The task is to find, among 12 films that contain gallium, a crystal whose electron affinity is 4.03 eV. A deviation of 0.05 eV is allowed. The calculations use PBE in Quantum ESPRESSO 7.5, one crystal after another.

Start with what is known. Earlier calculations give the following band gaps for the candidates.

| candidate | crystal structure | film | band gap (eV) |
|---|---|---|---|
| Al2GaP2N(100) | I-4m2 | 7.3 Å | 0.85 |
| Ga2InBi3(100) | I-4m2 | 4.6 Å | 0.50 |
| AlGa2InAs4(11-20) | R3m | 10.3 Å | 0.86 |
| ScGaO3(11-20) | R3c | 10.5 Å | 2.68 |
| GaIn2As3(11-20) | P3m1 | 6.4 Å | 0.52 |
| Al2GaAs3(010) | – | 12 Å, As at the surface | 1.06 |
| Al2Ga2InAs5(11-20) | R3m | 4.1 Å | 1.73 |
| Al2GaIn2As5(11-20) | R3m | 4.2 Å | 1.71 |
| Al4GaAs2P3(100) | Imm2 | 5.9 Å | 0.42 |
| GaAlN2(11-20) | R3m | 4.7 Å | 1.32 |
| AlGa5P6(010) | Cm | 5.8 Å | 0.52 |
| ScGaN2(010) | Pmmn | 9.0 Å | 1.61 |

Earlier results for films that contain gallium show that those with a larger band gap mostly have a smaller electron affinity. We use this to choose the next candidate.

For Al4GaAs2P3(100), the first candidate, we get 5.04 eV. Too high. We move to a larger band gap and choose ScGaN2(010) (1.61 eV). This gives 2.58 eV. A straight line through the last two results puts the target at a band gap of about 0.91 eV. Of the crystals left, AlGa2InAs4(11-20) comes nearest, with 0.86 eV. It gives 4.13 eV. We are too high. A crystal with a larger band gap should help. Al2GaAs3(010) has 1.06 eV and gives 4.08 eV. This matches the target of 4.03 eV, so this crystal is the answer.